Which of 11 crystals of space group P4/mmm has a linear thermal expansion coefficient at 300 K of 16 ×10⁻⁶/K, within 1 ×10⁻⁶/K? This is answered by calculating the linear thermal expansion coefficient at 300 K of one candidate at a time, with PET-OMAD-S in UPET 0.3.1. The table below lists the Debye temperature of each candidate, taken from earlier calculations.

```
candidate  elastic Debye temperature (K)
ZrTiC2                             724.5
RhIr                               480.3
NaAgCl2                            223.6
VWSi4                              634.3
La2PSe                             216.4
AgPt                               252.0
SrCaO2                             512.0
CuPt                               278.1
AuPt                               173.6
PdRh                               397.6
CuIr                               318.3
```

Among crystals of space group P4/mmm, earlier results suggest that the linear thermal expansion coefficient at 300 K mostly falls as the Debye temperature rises. The search uses this to choose the next candidate.

For the first candidate, VWSi4, the calculation gives 8 ×10⁻⁶/K. Too low, so the next choice is PdRh, whose Debye temperature is lower (397.6 K). The result is 11 ×10⁻⁶/K. The last result is too low, so a crystal with a lower Debye temperature is next: CuPt, whose Debye temperature is 278.1 K. It gives 14 ×10⁻⁶/K. A linear estimate from the last two results places the target near a Debye temperature of 198.4 K. The closest remaining candidate is La2PSe, at 216.4 K. It gives 16 ×10⁻⁶/K. This crystal meets the target of 16 ×10⁻⁶/K, which ends the search.